Which thickness of a film with (100) faces brings the minimum direct gap of Li2HfO3 (C2/m) to 6.004 eV, give or take 0.020 eV? The answer comes from HSE06@PBE calculations in GPAW 26.7.0. For the crystal structures, a prior relaxation with LDA was used. At present, the runs are limited to 4.7, 9.3, 14 and 18.7 Å.

At 9.3 Å, the starting run gives 6.310 eV. One run cannot show the direction, and this one came out too high. The next run, at 4.7 Å, gives 6.011 eV. With the target of 6.004 eV met within the tolerance, the search ends.